**Finding the share of Sb replaced by Ge at which Sb (R-3m) reaches the wanted lattice parameter a**

We look for the share of Sb replaced by Ge at which Sb (R-3m) has a lattice parameter a of 4.2486 Å, within 0.0050 Å. All runs use vdW-DF-cx in SIESTA. Runs are possible only at 0, 3.12, 6.25 and 12.5 %.

Starting at 6.25 % gives 4.2931 Å. The value is too high. With one run the direction is unknown, so we try 0 %, which gives 4.3557 Å. The last two runs, joined by a straight line, point to about 10.7 %. The nearest setting available is 12.5 %, which gives 4.2493 Å. This is close enough to the target, and the search ends after three runs.